Pressure and the lattice parameter c of Hf2SnSe6 (Immm)

Goal: find the pressure at which the lattice parameter c of Hf2SnSe6 (Immm) reaches 13.216 Å, within 0.020 Å. Calculations with PBE in VASP are used to answer this. Of all possible settings, only 0, 1, 2 and 4 GPa can be used in a run.

The search starts at 2 GPa, which gives 13.113 Å.

Current result is too low, and pressure usually shortens the lattice parameters. That points to 1 GPa, which comes out at 13.224 Å.

Close enough to 13.216 Å. Done after two runs.